# Selection by effective electron mass among crystals of space group P4/mmm

Among 12 crystals of space group P4/mmm, one with an effective electron mass of 0.43 mₑ, within 0.01 mₑ, is sought. The effective electron mass is calculated for one candidate at a time at the PBE level with SIESTA 5.4.2. The minimum direct gap of each candidate, as known from earlier calculations, is listed in the following table.

```
candidate,minimum direct gap (eV)
LaLuAl2O6,3.68
Li5GaTeN2,0.72
Mg2TiSnO6,1.96
Mg2SeS,2.23
Ba2TaAlO6,1.31
LaYAl2O6,3.52
Ba3Zr2HfO9,3.37
BaCaSeO,1.70
CsTi2InO6,1.17
Sr3HfSn2O9,1.59
BaZrAl2O6,2.05
LuYAl2O6,3.61
```

Earlier results for crystals of space group P4/mmm show that a larger minimum direct gap mostly goes with a larger effective electron mass, and this trend is used to guide the choice of candidates.

The first candidate, BaZrAl2O6, yields an effective electron mass of 0.62 mₑ.

Since this result is too high, a crystal with a smaller minimum direct gap is selected next: Li5GaTeN2, with 0.72 eV, which gives 0.20 mₑ.

From a straight line through the two most recent results, a minimum direct gap of about 1.45 eV is expected to meet the target. Ba2TaAlO6 (1.31 eV) comes closest among those left and gives 0.42 mₑ.

The search ends with Ba2TaAlO6, whose value of 0.42 mₑ lies within the tolerance. Three runs were performed in total.